A search over crystals that contain oxygen for a target minimum direct gap

Take 11 crystals that contain oxygen. We look for a minimum direct gap of 1.022 eV, with a tolerance of 0.080 eV. We calculate one crystal after another with PBE in VASP 6.6.1.

Here is the formation energy of each candidate. We know these from earlier calculations.

```
candidate,formation energy (eV/atom)
Ba2NbAlO6 (Fm-3m),-2.93
NbGaO4 (I-4m2),-2.19
InCuC2O6 (R-3),-1.23
ZrFe2PbO6 (R3),-1.80
InNO4 (P3_221),-0.50
LaTaO4 (R-3m),-3.06
ZrGeSn2O8 (Cmm2),-2.05
MgTiB2O6 (R-3),-2.69
BaSr2MgSn2O8 (P-3m1),-2.22
HfTiGe2O6 (Fm-3m),-2.09
SrCaTi2O6 (P4mm),-3.14
```

We can lean on earlier results for crystals that contain oxygen. In those, the minimum direct gap is mostly smaller where the formation energy is higher. So we pick candidates with that in mind.

We start with HfTiGe2O6. The result is 1.686 eV.

The value is above the target. Next comes a crystal with a higher formation energy: InCuC2O6, at −1.23 eV/atom. Its result is 0.209 eV.

Draw a straight line through the last two results. It puts the target at a formation energy of about −1.70 eV/atom. Of the crystals left, ZrFe2PbO6 comes nearest, at −1.80 eV/atom. It gives 0.916 eV.

Fit a line through the two latest results. It suggests a formation energy of roughly −1.89 eV/atom. Among the rest, ZrGeSn2O8 is closest with −2.05 eV/atom. That gives 1.594 eV.

Here is where the search ends. The results so far, together with the rule we searched by, put the wanted crystal at a formation energy between −2.05 eV/atom and −1.80 eV/atom. None of the untried candidates falls in that window. The closest we got was ZrFe2PbO6, at 0.916 eV. That took four runs in total.